Screening of crystals that contain tin for a chosen Debye temperature

The question is which of 17 crystals that contain tin has a Debye temperature of 200.28 K, within 10.00 K. The Debye temperature is calculated with PET-MAD-S 1.6 in UPET 0.3.1, one candidate at a time.

Input data: the mean nearest-neighbour distance of each candidate, from earlier calculations.

<table>
<tr><th>candidate</th><th>structure</th><th>mean nearest-neighbour distance (Å)</th></tr>
<tr><td>Si5GeSn2</td><td>P3m1</td><td>2.4546</td></tr>
<tr><td>Si7GeSn2</td><td>Imm2</td><td>2.4278</td></tr>
<tr><td>CaZnSnSe4</td><td>Aem2</td><td>2.5462</td></tr>
<tr><td>Mg3Sn</td><td>P6_3/mmc</td><td>3.1445</td></tr>
<tr><td>Mg10Al3Sn</td><td>Cm</td><td>2.8714</td></tr>
<tr><td>Si5Ge2Sn5</td><td>Pmm2</td><td>2.5349</td></tr>
<tr><td>Si3Ge4Sn3</td><td>Cm</td><td>2.5000</td></tr>
<tr><td>NaCuSnN2</td><td>P-4m2</td><td>2.2337</td></tr>
<tr><td>SrSnSe2</td><td>Fd-3m</td><td>3.0706</td></tr>
<tr><td>Si6Ge7Sn</td><td>R3m</td><td>2.4137</td></tr>
<tr><td>Ge5SnN8</td><td>I-4</td><td>1.8519</td></tr>
<tr><td>Mg2GeSnAs4</td><td>I-4</td><td>2.5119</td></tr>
<tr><td>Si4GeSnPbC5</td><td>Pm</td><td>1.9652</td></tr>
<tr><td>Sn4Te3Se</td><td>Pm-3m</td><td>3.1532</td></tr>
<tr><td>Nb2VSn</td><td>Ama2</td><td>2.6623</td></tr>
<tr><td>GeSn3F8</td><td>C2</td><td>2.0328</td></tr>
<tr><td>Be2SiSnAs4</td><td>I-4</td><td>2.3179</td></tr>
</table>

Earlier results for crystals that contain tin show a trend. Those with a larger mean nearest-neighbour distance mostly have a lower Debye temperature. This guides the choice of candidates.

First, Si3Ge4Sn3 is tried. Its Debye temperature is 303.05 K.

Since the value is too high, Mg10Al3Sn follows. Its mean nearest-neighbour distance of 2.8714 Å is larger. The calculation gives 377.37 K.

The step to Mg10Al3Sn went the wrong way. The mean nearest-neighbour distance is therefore not the only factor. Since the value is too high, Sn4Te3Se follows. Its mean nearest-neighbour distance of 3.1532 Å is larger. The calculation gives 194.53 K.

This crystal is the one sought. The search ends after three runs.